# Adjusting share of Al replaced by Ga to set the lattice parameter b of Al2Ru (Fddd)

The aim was a lattice parameter b of 8.1021 Å for Al2Ru (Fddd), with a tolerance of 0.0080 Å, reached by varying the share of Al replaced by Ga. All runs were done in GPAW at the PBEsol level. Runs were available for 0, 25, 50, 75 and 100 %, and only for these.

The run at 50 % came first and yielded 8.0546 Å.

The first value fell short of the target, and a second run at 0 % was needed to find the direction. It gave 7.9869 Å.

From the last two runs, a linear estimate placed the target near 85 %. Since 75 % was the closest available setting, it was used, giving 8.1031 Å.

The result lay within the tolerance of the target, so no further runs were made.